This section looks for the biaxial strain in the (010) plane at which the strain normal to the plane of VNi2 (Immm) comes to 0.9 % (to within 0.2 %). The calculations use PBEsol in VASP 6.6.1. The choice of settings is limited to -1.5, -0.75, +0.75 and +1.5 %, and no further values can be calculated.

At +0.75 %, the starting point, the result is −1.0 %. The value so far is too low. Since a crystal that is stretched in a plane usually gets thinner across it, the next setting to try is −1.5 %, which gives 2.0 %. A straight line through the last two runs reaches the target at about −0.67 %. The nearest available setting is −0.75 %, which gives 1.0 %. The result falls within the tolerance, so no further runs are needed. In all, three runs were made.